The question is at what share of N replaced by C the density of ZrN (rock salt) equals 6.872 g/cm³, give or take 0.030 g/cm³. Each run is an AM05 calculation in SIESTA. Only a fixed set of settings can be run here: 0, 25, 50, 75 and 100 %.

The search begins at 25 %, with a result of 7.210 g/cm³. The value is above the target. To see which way the setting acts, we try 75 % and get 6.886 g/cm³. This meets the target, and we stop.